To find the pressure at which ZnSn3O4 (P4mm) has a mean nearest-neighbour distance of 2.1546 Å (within 0.0004 Å), I did a series of rev-vdW-DF2 runs with VASP. The calculations can only be run at 0, 0.5, 1 and 2 GPa.

At 0 GPa, the starting point, the result was 2.1570 Å. Because pressure usually brings the atoms closer together, a value that is too high tells you which side of the range to search. I therefore went to 1 GPa and got 2.1526 Å. Going by a straight line through the two most recent runs, the target should lie near 0.55 GPa. I used the nearest available setting, 0.5 GPa, which gave 2.1547 Å. That falls within the tolerance, so no further runs were needed.